# Sr2NbRuO6 (P4/mmm): volume per atom controlled by biaxial strain in the (100) plane

We look for the biaxial strain in the (100) plane that brings the volume per atom of Sr2NbRuO6 (P4/mmm) to 12.94 Å³, within 0.02 Å³, using PBEsol calculations in Quantum ESPRESSO. Only the settings 0, +0.8, +1.6 and +2.4 % are available for runs.

At 0 % the first run gives 12.50 Å³. The result so far is too low. As stretching a crystal usually gives it more volume, the search moves to +1.6 %, which yields 12.79 Å³.

By a straight line through the last two points, the target lies at about +2.43 %. +2.4 % is nearest and gives 12.93 Å³. This lies within the tolerance of the target, so no further run is needed. Total: three runs.

In order, the runs were as follows.

```
strain (%)  volume per atom (Å³)
0                          12.50
1.6                        12.79
2.4                        12.93
```